# Lattice parameter a of Cs2AuPtO6 (Fm-3m) as a function of pressure

The aim is to find the pressure at which Cs2AuPtO6 (Fm-3m) has a lattice parameter a of 8.059 Å, within 0.020 Å. The lattice parameter a is calculated with PBE in VASP. Calculations are available only at 0, 5, 10, 15 and 20 GPa.

A first calculation at 0 GPa gives 8.517 Å. Given that pressure usually shortens the lattice parameters and that the present value is too high, the next run uses 5 GPa. Its result is 8.342 Å. A straight line through the two latest runs meets the target at roughly 13.1 GPa. The next run is therefore at 15 GPa, the nearest available setting, giving 8.137 Å. A straight line through the last two runs reaches the target at about 18.8 GPa. The nearest available setting is 20 GPa, which gives 8.062 Å. This meets the target of 8.059 Å within the tolerance, and no further runs are needed.